At which strain along [001] under uniaxial stress does the density of Hf3TiN4 (Pmm2) come to 12.10 g/cm³, within 0.01 g/cm³? This was determined from r2SCAN calculations in VASP. Calculations can be carried out at -2.25, -1.5, -0.75 and 0 % only.

The first run, at −0.75 %, gives 12.04 g/cm³.

The value so far is too low. Since stretching a crystal usually lowers its density, the next run uses −1.5 %, which gives 12.10 g/cm³. That lies within the tolerance, and no further runs were needed.